Screening crystals that contain aluminium by band gap

Calculations in GPAW 26.7.0 with GLLB-SC give the band gap of one candidate at a time. The search covers 10 crystals that contain aluminium. The target is 4.9 eV, within 0.2 eV. The geometry was not relaxed here. That step used PBE beforehand. Each candidate comes with a known mean atomic mass:

```
candidate  structure  mean atomic mass (u)
AlCl3           R-3c                  33.3
GaAlAs2        P-4m2                  61.6
GaAl3N4           Pm                  25.8
AlInO3          Imma                  38.0
InAlN2        Pmc2_1                  42.5
AlGa2P3         P3m1                  43.2
Al5GaAs6        Pmm2                  54.5
Al2SbP           R3m                  51.7
AlIn4P5         Imm2                  64.1
Al2SbAs          R3m                  62.7
```

Among crystals that contain aluminium, a higher mean atomic mass mostly goes with a smaller band gap. Earlier results show this. We use it to pick the next candidate. For Al2SbAs, the first candidate, the calculation gives 1.2 eV. Too low. We move to a lower mean atomic mass and pick AlCl3 (33.3 u). The result is 5.9 eV. The linear estimate is a mean atomic mass of about 39.6 u. Nearest among the rest is AlInO3, with 38.0 u. Its result is 3.6 eV. After three runs, no match has turned up. The guiding rule, together with these results, places the wanted mean atomic mass between 33.3 u and 38.0 u. No candidate left to try lies inside that window. Of all the crystals computed, AlCl3 came nearest, with 5.9 eV.